This entry records a search for the biaxial strain in the (001) plane at which Mg2Sn (antifluorite) attains a volume per atom of 25.781 Å³ to within 0.080 Å³, using r2SCAN in the unnamed code. Calculations for this entry are available only at -1.5, 0, +1.5 and +3 %.

At +3 %, the starting point, the calculation yields 26.855 Å³.

So far the result is too high. It is known that stretching a crystal usually gives it more volume, so +1.5 % is the natural next step, and it gives 26.304 Å³.

A straight line through the last two runs reaches the target at about +0.1 %. The nearest available setting is 0 %, which gives 25.757 Å³.

The result lies within the allowed deviation from the target, so the search ends after three runs.

The table that follows lists each of these runs in turn, in the order they were made.

```
strain (%)  volume per atom (Å³)
3                         26.855
1.5                       26.304
0                         25.757
```